Objective: identify which of 10 films with (100) faces has an electron affinity of 0.65 eV, within 0.10 eV. The electron affinity is calculated for one candidate at a time with AM05 in SIESTA.

The candidates and their mean nearest-neighbour distance, as obtained in earlier calculations:

```
candidate	crystal structure	film	mean nearest-neighbour distance (Å)
ZrHfO4(100)	P2_1	10.1 Å	2.05
Ga2O3(100)	–	12 Å, Ga at the surface	1.88
GaIn4As4P(100)	I-4m2	8.4 Å	2.57
BaIF(100)	P4/nmm	9.2 Å	2.89
SrZnNF(100)	P4/nmm	3.7 Å	2.20
Ga3InO6(100)	–	12 Å, In at the surface	1.90
Zn5TeSe2S2(100)	I-4m2	4.0 Å	2.36
Cd2SeS(100)	Pmn2_1	4.3 Å	2.50
TiSnO4(100)	I-4m2	5.8 Å	1.93
NbCuO3(100)	C2/m	5.1 Å	1.84
```

Selection rule, valid for films with (100) faces: a larger mean nearest-neighbour distance mostly indicates a smaller electron affinity, according to earlier results.

1. The first candidate is Ga2O3(100). Its electron affinity is 5.06 eV.
2. Since the value exceeds the target, the search moves to a larger mean nearest-neighbour distance. BaIF(100), at 2.89 Å, gives 0.66 eV.

This crystal meets the criterion, which concludes the search.